The biaxial strain in the (001) plane that brings the volume per atom of GeC (rock salt) to 10.677 Å³ ± 0.040 Å³ is sought, using PET-OMat-S in UPET. Runs are possible only at -3, -1.5, 0, +1.5 and +3 %.

The first run, at 0 %, gives 10.505 Å³.

The value is too low. Since stretching a crystal usually gives it more volume, the next run uses +1.5 %, which gives 10.690 Å³.

This is close enough to 10.677 Å³. The search is complete.

By interpolation, the setting for exactly 10.677 Å³ is about +1.39 %.